### A search of crystals of space group P4/nmm that contain oxygen for a given band gap

The search covers 8 crystals of space group P4/nmm that contain oxygen for a band gap of 4.2 eV ± 0.1 eV. Each candidate is calculated separately with r2SCAN in GPAW. Before the calculations, each structure was relaxed with PBEsol. The table gives the known mean atomic mass of every candidate.

\begin{tabular}{lr}
\hline
candidate & mean atomic mass (u) \\
\hline
RbKO & 46.85 \\
Li2TiGeO5 & 23.82 \\
WO3 & 57.96 \\
RbAgO & 69.78 \\
RbTlO & 101.95 \\
RbLiO & 36.14 \\
RbNaO & 41.49 \\
ZnPbO2 & 76.14 \\
\hline
\end{tabular}

Earlier results for crystals of space group P4/nmm that contain oxygen mostly pair a higher mean atomic mass with a smaller band gap. The next candidate is chosen on that basis.

1. Candidate one, WO3, yields 0.9 eV.
2. To raise the value, Li2TiGeO5 (mean atomic mass 23.82 u, so lower) is tried: 4.1 eV.

This is close enough to 4.2 eV. The crystal sought has been found after two runs.